At what biaxial strain in the (001) plane does the band gap of YScNb2O8 (P2) come to 3.284 eV, within 0.009 eV? I answered this with PBEsol calculations in GPAW 26.7.0. The calculations were limited to the settings -1.5, -0.75, 0, +0.75 and +1.5 %. Any answer therefore refers to one of these values rather than to a point in between.

I started at +1.5 %, which gives 3.434 eV. The first run used the setting at one end of the available range, and the value it gave was too high. This meant that only the settings on one side of it were left to try, so the next run used +0.75 %, which gave 3.408 eV. The value moved towards the target without reaching it, so -0.75 % was tried next and gives 3.278 eV. Since this is within the tolerance, the search stopped at this point, having taken three runs. Interpolation between the runs places exactly 3.284 eV at about -0.681 %.